The task is to pick, from 12 crystals of two elements, one with a Young's modulus of 70.9 GPa, allowing 6.0 GPa either way. The Young's modulus of each candidate is calculated with PET-OMat-S in UPET, one at a time.

Earlier calculations already give the mean nearest-neighbour distance of each candidate, as listed in the following table.

```
candidate           mean nearest-neighbour distance (Å)
CdTe (wurtzite)                                  2.8689
Si9Ge (I-4)                                      2.3716
TaAl12 (Im-3)                                    2.7693
MnCo7 (P4/mmm)                                   2.4743
Sn3N4 (I-43d)                                    2.0763
Ti3Ag (Cu3Au type)                               2.8954
Au5Pd3 (I4/mmm)                                  2.8641
Cr5Ni (Cmmm)                                     2.4389
Mn7Co (Pmmm)                                     2.4949
CoGe (CsCl type)                                 2.5346
GaPd2 (P-62m)                                    2.6173
Ge7Pb (P3m1)                                     2.5366
```

Our choice was guided by earlier results for crystals of two elements, which show that those with a larger mean nearest-neighbour distance mostly have a lower Young's modulus.

The first candidate is GaPd2, and its Young's modulus comes out as 113.4 GPa. The result is above the target. Following the rule of thumb, we turn to a larger mean nearest-neighbour distance and try TaAl12 (2.7693 Å), which gives 92.2 GPa. Since we are above the target, we look for a larger mean nearest-neighbour distance. For Au5Pd3 it is 2.8641 Å, and the result is 79.0 GPa. That is too high. The next candidate should have a larger mean nearest-neighbour distance, so we choose Ti3Ag, with 2.8954 Å, and obtain 70.4 GPa. So this is the crystal that was sought, and the search ends at this point.